The task was to find a crystal with a Young's modulus of 213 GPa, within 9 GPa, among 11 crystals of space group R-3m. Calculations used PET-OMat-S in UPET 0.3.1, one crystal after another. We started from earlier results. The table gives the volume per atom for each candidate.

```json
[
  {"candidate": "Mn2Ni3O5", "volume per atom (Å³)": 10.2},
  {"candidate": "Cs2ZrZn3F12", "volume per atom (Å³)": 17.9},
  {"candidate": "Rb4CrPtF12", "volume per atom (Å³)": 18.7},
  {"candidate": "NiCuRu2", "volume per atom (Å³)": 12.8},
  {"candidate": "HgAsSe2", "volume per atom (Å³)": 23.9},
  {"candidate": "Ti3Co4Cu", "volume per atom (Å³)": 12.5},
  {"candidate": "TiTa2C2", "volume per atom (Å³)": 12.5},
  {"candidate": "Ti2SiN", "volume per atom (Å³)": 12.6},
  {"candidate": "ZrMoN2", "volume per atom (Å³)": 11.0},
  {"candidate": "Co2Ni2Pt", "volume per atom (Å³)": 12.1},
  {"candidate": "ScVAs2", "volume per atom (Å³)": 18.2}
]
```

Among crystals of space group R-3m, a larger volume per atom had mostly gone with a lower Young's modulus in earlier results. We used this to choose.

A first calculation on Cs2ZrZn3F12 gave a Young's modulus of 48 GPa. That was too low. So a crystal with a smaller volume per atom came next: ZrMoN2, with 11.0 Å³. It gave 205 GPa. This crystal met the target of 213 GPa. The search ended.